The task is to find the strain along [0001] under uniaxial stress at which Li2MgMn3O8 (R-3m) has a uniaxial stress of 1.54 GPa, within 0.40 GPa. Calculations with PET-OMat-S in UPET provide the answer. Only the settings -2.4, -1.2, +1.2 and +2.4 % are available for runs.

The first run, at -1.2 %, gives -1.99 GPa. So far the result is too low. We know that more stretching needs more tensile stress. This tells us which side to search, and the next run uses +2.4 %, which gives 3.48 GPa. From a linear estimate, the target lies at about +1.1 %. You run the nearest setting, +1.2 %, which gives 1.81 GPa. This lies within the tolerance, so the search stops.